Which of these 10 crystals that contain sodium has a longitudinal speed of sound of 3.551 km/s, within 0.100 km/s? We calculate the longitudinal speed of sound with PBEsol in VASP 6.6.1, one candidate at a time. The table below lists the mean nearest-neighbour distance of each candidate, taken from earlier calculations.

| candidate | structure | mean nearest-neighbour distance (Å) |
|---|---|---|
| Na2LiN3O6 | Imm2 | 1.540 |
| Na2LiF3 | Immm | 2.157 |
| Na2MgF4 | I4/mmm | 2.015 |
| Na2SrCdSb2 | Pmc2_1 | 3.071 |
| NaSnN | P6_3mc | 2.295 |
| NaSr2AuO4 | P4/mmm | 2.191 |
| NaLiCu2Se2 | P4mm | 2.605 |
| NaTaO3 | cubic perovskite | 2.138 |
| Na5Mg | P-62m | 3.502 |
| NaHgSb | P6_3/mmc | 3.004 |

Earlier results for crystals that contain sodium suggest a trend: a larger mean nearest-neighbour distance usually comes with a lower longitudinal speed of sound. The choice of candidates follows this trend.

1. Our first calculation is for NaHgSb, with a result of 2.593 km/s.
2. That is too low, so we turn to a crystal with a smaller mean nearest-neighbour distance: NaLiCu2Se2, with 2.605 Å. It gives 3.503 km/s.

So this crystal fits the target within the tolerance, and we stop here.